Using SevenNet-0 in SevenNet 0.13.0, we calculate the Young's modulus of 13 crystals of space group P-6m2 one by one until one reaches 197.08 GPa, within 10.00 GPa. Values of the volume per atom for all candidates, known from earlier calculations, are given here.

```
candidate	volume per atom (Å³)
La2ScFeO6	14.97
TaVN2	10.27
Ta2VN3	10.47
Zn5Co3Ru2	13.38
Zr2V	20.21
Nb2CO	11.44
W3Mo2C5	10.52
Ti2V	15.85
Hf2V	19.54
Sc4AgPb	22.99
Ta3W2N5	10.67
YFePt4	17.84
TiMo2CN2	10.35
```

To choose among the candidates, we use what earlier results for crystals of space group P-6m2 show: a larger volume per atom mostly comes with a lower Young's modulus.

1. First calculated is Zn5Co3Ru2, and the result is 53.13 GPa.
2. The result falls short, and the next choice is TaVN2, whose volume per atom of 10.27 Å³ is smaller. It yields 256.78 GPa.
3. A straight line through the last two results puts the target at a volume per atom of about 11.18 Å³. Of the candidates left, Nb2CO comes nearest (11.44 Å³), and it gives 198.14 GPa.

That is within the tolerance of the target, and this crystal is the one we wanted.